# Finding the biaxial strain in the (0001) plane that gives GaIn3TeSe3 (P3m1) its wanted mean nearest-neighbour distance

For GaIn3TeSe3 (P3m1), we search for the biaxial strain in the (0001) plane that brings the mean nearest-neighbour distance to 2.6419 Å, within 0.0020 Å. Each run uses PBE+D3(BJ) in VASP. The available runs use -2.4, -1.2, 0, +1.2 and +2.4 %, and nothing lies in between.

We start at -1.2 % and obtain 2.6481 Å. The current result is too high. Since stretching a crystal usually moves its atoms apart, the next run moves to -2.4 %, which gives 2.6381 Å. The target of 2.6419 Å lies between the results for -2.4 % and -1.2 %, two neighbouring settings, but neither result falls within the tolerance. The closest is -2.4 %, with 2.6381 Å. A straight line between the two results reaches the target at about -1.9 %.